The share of Mg replaced by Zn that brings Mg2GeO4 (spinel) to a chosen electronic permittivity

The goal is to find the share of Mg replaced by Zn at which the electronic permittivity of Mg2GeO4 (spinel) comes to 4.122, give or take 0.050. The tool for this is GAM, run in VASP. The geometries used here were relaxed in advance with PBEsol. Runs were possible at a fixed set of values, namely 0, 25, 50, 75 and 100 %.

The search begins at 75 %, which gives 3.903. So far the value is too low. To learn which way to move, we also run at 100 %. That gives 4.144. The value falls within the tolerance. With two runs, the search is complete.